## Screening crystals that contain hydrogen for a target band gap

Which of these 16 crystals that contain hydrogen has a band gap of 9.200 eV, within 0.200 eV? The band gap is calculated with r2SCAN+rVV10 in VASP 6.6.1, one candidate at a time.

Earlier calculations give the formation energy of each candidate, listed below.

```
candidate            formation energy (eV/atom)
H4BrN (P-43m)                           -0.6602
GeH2 (P2_12_12_1)                        0.3849
LiHF2 (R-3m)                            -2.5054
PbHCl2 (P2_1/c)                         -0.6882
SnHCl2 (P2_1/c)                         -0.6678
SiHCl2 (P2_1/c)                         -0.9022
PdH12N6O4 (C2/m)                        -0.3795
NiH12N6O4 (C2/m)                        -0.4843
At2H2SeC6S2 (P-1)                        0.2619
SiH (P-3m1)                              0.0455
HS (P4_12_12)                           -0.1439
ZnGe2H6 (P2_1/c)                         0.1750
PdAs6H12O4 (C2/m)                       -0.2492
HS (zinc blende)                         0.8448
SnPHO3 (Cc)                             -1.7045
Cs2CaH2Cl2 (P4/mmm)                     -1.4925
```

Earlier results for crystals that contain hydrogen show that those with a higher formation energy mostly have a smaller band gap. This helps decide which candidate to try next.

We start with SnHCl2, which gives 3.678 eV.

Since that is too low, we pick LiHF2, whose formation energy is lower at -2.5054 eV/atom. Its result is 9.120 eV.

This crystal is the one we were after, and the search ends.